### Which of the crystals that contain niobium has the wanted mean nearest-neighbour distance?

The question is which of 10 crystals that contain niobium has a mean nearest-neighbour distance of 2.5268 Å, within 0.0200 Å. It is answered by calculating the mean nearest-neighbour distance of the candidates one by one, with PET-MAD-S 1.6+D3(BJ) in UPET 0.3.1. For all candidates, the mean atomic mass is known in advance. It is given in the table below.

```
candidate,mean atomic mass (u)
Ta3NbP4 (C2),94.96
TaNbP2 (Cm),83.95
CaNbVO6 (Cm),31.10
NbN (I4_1md),53.46
K2TaNbO6 (Pm),44.80
Y2TaNbO8 (C222),48.30
NbReMoS6 (Cm),63.05
LaNbO4 (C2/c),49.30
NbS2Cl2 (C2/m),45.59
NaNbO3 (R3m),32.78
```

For crystals that contain niobium, the mean atomic mass and the mean nearest-neighbour distance have mostly risen together in earlier results: a higher mean atomic mass went with a larger mean nearest-neighbour distance. The next candidate is chosen on this basis.

First, Y2TaNbO8 is calculated, and a value of 2.0073 Å is found.

The result lies below the target. For this reason Ta3NbP4 is taken next, as its mean atomic mass is higher (94.96 u). A value of 2.5147 Å is obtained.

With this crystal the target is reached, so no further candidates need to be calculated.